Share of Se replaced by Te and the density of Zn2Cd2SeS3 (P3m1)

Stillinger-Weber calculations in LAMMPS locate the share of Se replaced by Te that gives Zn2Cd2SeS3 (P3m1) a density of 4.79 g/cm³, within 0.01 g/cm³. The setup permits calculations at 0, 33.3, 66.7 and 100 % and at no other settings.

At 66.7 %, the first run yields 4.89 g/cm³. That lies above the target. One run cannot show which way to move, so the next run goes to 100 % and gives 4.94 g/cm³. A linear estimate from the last two results points to roughly 0 %, so the next run goes to 0 %, the closest available setting, and returns 4.80 g/cm³. That result meets the tolerance, and the search ends after three runs.